**Finding the pressure at which LiBr (rock salt) reaches a target Poisson's ratio**

The target for LiBr (rock salt) is a Poisson's ratio of 0.3064, within 0.0010. The setting to find is the pressure, and PET-OMAD-S calculations in UPET are used for it. The choice is limited to 0, 5, 10 and 15 GPa. Settings in between can't be run.

The first run, at 0 GPa, gives 0.2368. We started at the end of the range, and the result came out too low. That leaves settings on one side only. Next is 5 GPa, which gives 0.2813. Going by a straight line through the last two results, the target should be near 7.8 GPa. At 10 GPa, the nearest setting, we get 0.3028. The direction is right but the step was too short. Going further, to 15 GPa, gives 0.3058. This meets the target, and we stop.

Every calculation mentioned above appears below, in running order.

| pressure (GPa) | Poisson's ratio |
|---|---|
| 0 | 0.2368 |
| 5 | 0.2813 |
| 10 | 0.3028 |
| 15 | 0.3058 |